The task is to find, among 9 crystals of space group Pmmm, one with a volume per atom of 11.24 Å³, to within 0.60 Å³. Each candidate needs its own LDA calculation in VASP 6.6.1.

Here is the known mean atomic mass of each candidate.

```json
[
  {"candidate": "AlCuPbAs2", "mean atomic mass (u)": 90},
  {"candidate": "CoNi4PdPt2", "mean atomic mass (u)": 99},
  {"candidate": "AlAgPbAs2", "mean atomic mass (u)": 98},
  {"candidate": "Hf2TiAlC4", "mean atomic mass (u)": 60},
  {"candidate": "Ti4TaNbAl9Mo", "mean atomic mass (u)": 50},
  {"candidate": "Zn3SiTe", "mean atomic mass (u)": 70},
  {"candidate": "ZrTi2TaSi4", "mean atomic mass (u)": 60},
  {"candidate": "SiGeSn6O16", "mean atomic mass (u)": 45},
  {"candidate": "AlAuPbAs2", "mean atomic mass (u)": 116}
]
```

Among crystals of space group Pmmm, those with a higher mean atomic mass mostly have a larger volume per atom in earlier results, and this guides our choice. You start with AlAuPbAs2, which gives 26.56 Å³. Too high, so you choose Hf2TiAlC4, whose mean atomic mass is lower at 60 u. The calculation gives 10.99 Å³. That matches the target of 11.24 Å³, and the search ends after two runs.